Selecting among crystals of three elements by density

This section identifies which of 12 crystals of three elements reaches a density of 4.906 g/cm³ to within 0.200 g/cm³. Each candidate is calculated in turn with CHGNet 0.3.0 in the chgnet package. For each candidate, the mean atomic mass is available in advance, as listed below.

| candidate | structure | mean atomic mass (u) |
|---|---|---|
| InB3As4 | P-43m | 55.87 |
| Ti5VO10 | Amm2 | 28.14 |
| Hf4CN3 | C2/m | 96.00 |
| HfTiO4 | P-4m2 | 48.39 |
| TiVO4 | I-4m2 | 27.13 |
| SrTiO3 | P4mm | 36.70 |
| Na2Be2O3 | P2_1/c | 16.00 |
| CoNi2Sn6 | I4/mmm | 98.73 |
| GeSnO4 | P-42_1m | 42.56 |
| CrAgSe2 | R3m | 79.45 |
| MgMnO3 | cubic perovskite | 25.45 |
| FeCo2Pd | I4/mmm | 70.03 |

Earlier results for crystals of three elements link a higher mean atomic mass to a higher density in most cases, and the candidates are chosen accordingly.

Ti5VO10 is calculated first and gives a density of 3.933 g/cm³.

Since the result falls short of the target, the next candidate has a higher mean atomic mass. This is SrTiO3 (36.70 u), which gives 4.933 g/cm³.

It is the crystal that was looked for, and the search ends here.